In this section, the pressure was sought at which the lattice parameter a of BaSc2TiO6 (R32) reached 5.614 Å to within 0.006 Å. The runs were made with MACE-MPA-0 in MACE 0.3.16. Calculations could be performed at 0, 2.5, 5 and 10 GPa, and at these settings alone.

Starting at 0 GPa, the calculation gave 5.678 Å. So far the result had been too high. It is known that pressure usually shortens the lattice parameters. The search therefore moved to 2.5 GPa, and this gave 5.644 Å. The last two runs, joined by a straight line, pointed to about 4.7 GPa. The next run was therefore made at 5 GPa, the nearest setting available, and gave 5.615 Å. This lay within the tolerance of the target, and the search ended there after three runs.